We wish to identify which of 8 crystals of space group C2/m comes within 0.07 eV of a band gap of 1.76 eV. Each candidate is calculated separately in VASP 6.6.1 with PBEsol. The following table gives the formation energy for every candidate. These values were obtained in earlier calculations.

```
candidate	formation energy (eV/atom)
LiAgF2	-1.95
WMo2Si2Ge4	-0.28
YAl2GaN4	-1.07
NbMo2Se4	-0.57
SrCaCd4P4	-0.59
TaPO5	-2.53
Zn13Fe	-0.04
RhIr3	-0.02
```

Earlier results for crystals of space group C2/m show that those with a higher formation energy mostly have a smaller band gap. We use this trend to guide our choice.

1. To begin with, we calculate Zn13Fe and find a band gap of 0.00 eV.
2. The result falls short of the target. Following the rule of thumb, we move to a lower formation energy and calculate SrCaCd4P4, whose formation energy is -0.59 eV/atom. The result is 0.81 eV.
3. A linear estimate from the last two results suggests a formation energy of roughly -1.24 eV/atom. Among those left, YAl2GaN4 is the nearest, at -1.07 eV/atom. Its result is 1.78 eV.

Since the value lies within the tolerance, this is the crystal we set out to find. In total the search required three runs.